The task is to find the strain along [100] under uniaxial stress at which the minimum direct gap of CaCdS2O8 (Amm2) reaches 6.014 eV, within 0.010 eV. Calculations with HSE06@PBE in GPAW answer it. Relaxation of the structures was done first, with PBEsol. Settings are fixed in advance. They are -1.2, 0, +1.2 and +2.4 %, and runs are possible at these only.

The opening run uses +2.4 %. It yields 5.948 eV. Run one sat at the edge of the available settings. It came out too low. The remaining candidates all lie on one side. Next is 0 %. Its value is 6.074 eV. A straight line through the last two runs reaches the target at about +1.1 %. The nearest available setting is +1.2 %. It gives 6.010 eV. The target is met. The search ends here, after three runs.